The question is what strain along [0001] under uniaxial stress brings the minimum direct gap of GaAlAs2 (R3m) to 1.38 eV, give or take 0.01 eV. It is settled by r2SCAN+rVV10 calculations in VASP. Relaxation of the structures was done first, with LDA. Runs are possible only at -2.25, -1.5, -0.75 and 0 %.

Starting at 0 %, the value comes out at 1.43 eV. -1.5 % comes next and gives 1.29 eV. The opening run, made at the end of the range, came out too high, which left only one direction to search. On a linear estimate the target lies at about -0.54 %. The nearest setting that can be used is -0.75 %. It gives 1.38 eV. This lies close enough to the target of 1.38 eV, and the search stops after three runs.